At what pressure does the minimum direct gap of MgZnO2 (P-4m2) reach 2.159 eV, to within 0.010 eV? Calculations with PBEsol in VASP answer the question. Any answer has to come from a short list, since runs are available at 0, 5, 10 and 15 GPa and nowhere in between.

Starting at 5 GPa, we obtain 1.991 eV.

Too low, then. Since one result says nothing about the direction of change, a further run follows at 15 GPa, producing 2.163 eV. That is within the tolerance, so the search stops here.